The aim here is an effective hole mass of 0.786 mₑ for Mg5TeSe4 (I4/m), to within 0.008 mₑ, by adjusting the share of Se replaced by S. Each trial is a calculation with r2SCAN in VASP 6.6.1. Only the following settings can be computed: 25, 50, 75 and 100 %.

The search opens at 25 %, with a result of 0.715 mₑ. The first run already used a setting at one end of the available range, and its result came out too low. That leaves only settings on one side to try, so the next run uses 50 %. It gives 0.788 mₑ. That result lies within the tolerance, and the search ends here, after two runs.